## Finding the strain along [0001] under uniaxial stress at which MgCd5Te3Se3 (P3m1) reaches a given band gap

We wish to determine the strain along [0001] under uniaxial stress for which MgCd5Te3Se3 (P3m1) has a band gap of 0.376 eV, allowing a tolerance of 0.005 eV. Each trial is a calculation with vdW-DF2, carried out in SIESTA 5.4.2. All structures entered the calculations in the form obtained from an earlier relaxation with PBEsol. Calculations are available only at the following settings: -1, -0.5, 0, +0.5 and +1 %.

At 0 %, the initial run gives 0.336 eV. This is too low. With a single run the direction is not yet known, so a second run is made at +1 %. It gives 0.286 eV. From a linear estimate based on the last two runs, the target should be reached at about -0.80 %. The run at -1 %, the nearest possible setting, gives 0.385 eV. The target lies between the results at -1 % and 0 %. We therefore try -0.5 %, which lies between them, and obtain 0.362 eV. The search ends without a suitable setting. The results for -1 % and -0.5 %, which are adjacent settings, lie on either side of 0.376 eV, yet neither is within the tolerance. Of the two, -1 % comes closest, giving 0.385 eV. Interpolating linearly between them, one would reach the target at about -0.80 %.